Choice of pressure for a set density of TaAlCoRu (P4mm)

Which pressure gives TaAlCoRu (P4mm) a density of 11.11 g/cm³? The tolerance is 0.01 g/cm³. Runs with MACE-MPA-0 in MACE settle this. Only the settings 0, 2, 4 and 6 GPa are available for runs.

A first calculation at 0 GPa yields 10.92 g/cm³. The value so far is too low. It is known that pressure raises the density. The next setting is chosen on the side this points to. That setting is 2 GPa. It gives 11.01 g/cm³. A straight line through the two latest points reaches the target at roughly 4.2 GPa. The setting 4 GPa comes closest. The run there gives 11.11 g/cm³. This value counts as a match for the target of 11.11 g/cm³. The search ends here.